### Candidates for a given band gap among crystals of three elements

The question addressed is which of 10 crystals of three elements has a band gap of 3.0 eV, within 0.1 eV. The band gap is calculated one candidate at a time with WC in GPAW. All calculations were performed on structures previously relaxed with PBEsol.

Each candidate is listed below with its mean atomic mass, which was known beforehand.

<table>
<tr><th>candidate</th><th>structure</th><th>mean atomic mass (u)</th></tr>
<tr><td>InCuSe2</td><td>I-42d</td><td>84</td></tr>
<tr><td>RbCdF3</td><td>cubic perovskite</td><td>51</td></tr>
<tr><td>Si3Ge3N8</td><td>C2</td><td>30</td></tr>
<tr><td>NbCu3S4</td><td>P-43m</td><td>51</td></tr>
<tr><td>YInO3</td><td>R32</td><td>50</td></tr>
<tr><td>GaCuRu</td><td>I4mm</td><td>78</td></tr>
<tr><td>CuAgAu2</td><td>Heusler</td><td>141</td></tr>
<tr><td>PdPtGe2</td><td>Pmc2_1</td><td>112</td></tr>
<tr><td>ZnCdSe2</td><td>P6_3mc</td><td>84</td></tr>
<tr><td>InAlN2</td><td>I-42d</td><td>42</td></tr>
</table>

Earlier results for crystals of three elements show that those with a higher mean atomic mass mostly have a smaller band gap. This trend is used to guide the choice of candidates.

A first calculation was made for InCuSe2, giving 0.0 eV. Since the result was too low, Si3Ge3N8 was chosen next for its lower mean atomic mass of 30 u. A value of 3.0 eV was obtained. The result matches the target, 3.0 eV, and this crystal is accepted. The search is completed after two runs.